For ZnGaS2Cl (P2/m), the pressure is varied until the minimum direct gap reaches 2.04 eV within 0.01 eV. Each run is an HSE06 calculation in VASP. All structures were first relaxed with PBE, and these relaxed structures were used here. The data set covers 0, 1.5, 3 and 4.5 GPa and no intermediate settings.

A first calculation at 0 GPa yields 1.91 eV. Starting from an end of the range produced a value that was too low, so all remaining candidates lie on one side. Next in line is 3 GPa, with a result of 2.04 eV. This is within the tolerance, so the search ends here.